The aim is to find which of 13 crystals that contain zirconium has a volume per atom of 23.90 Å³, to within 0.50 Å³. The volume per atom is calculated for one candidate at a time with OFR2 in VASP 6.6.1.

For each candidate, the mean atomic mass is available in advance, as follows.

| candidate | structure | mean atomic mass (u) |
|---|---|---|
| ZrAlAu | half-Heusler | 105.1 |
| ZrHfNb2N4 | P3m1 | 63.9 |
| Zr2TiZn | P4/mmm | 73.9 |
| ZrTe | Pnma | 109.4 |
| ZrPb2 | P2_1/m | 168.5 |
| BaZrO3 | cubic perovskite | 55.3 |
| ZrTe | WC type | 109.4 |
| Zr5C2N3 | P-6m2 | 52.2 |
| ZrTi2C | Cmmm | 49.7 |
| ZrHfPb4 | P-1 | 183.1 |
| ZrTiCN | R3m | 41.3 |
| ZrHfTi2N4 | Pmm2 | 52.7 |
| Zr4CN3 | I4/mmm | 52.4 |

Previous results show a tendency, within crystals that contain zirconium, for a higher mean atomic mass to go with a larger volume per atom. This informs the order in which candidates are examined.

1. ZrTi2C is taken first, and its volume per atom is 15.70 Å³.
2. Since the result is below the target, ZrTe (Pnma) is chosen next for its higher mean atomic mass of 109.4 u. Its result is 24.11 Å³.

This is the crystal that was sought, and the search ends here.